# Biaxial strain in the (001) plane needed for a chosen mean nearest-neighbour distance in ZrRu (CsCl type)

This search finds the biaxial strain in the (001) plane for which the mean nearest-neighbour distance of ZrRu (CsCl type) equals 2.869 Å within 0.003 Å. Calculations: PBE, SIESTA 5.4.2. The search is limited to -2.4, -1.2, 0, +1.2 and +2.4 %. Runs at other settings are not possible.

A first calculation at 0 % returns 2.836 Å. The current value is too low, and stretching a crystal usually moves its atoms apart. We therefore try +2.4 % and get 2.868 Å. The value is close enough. The search ends after two runs.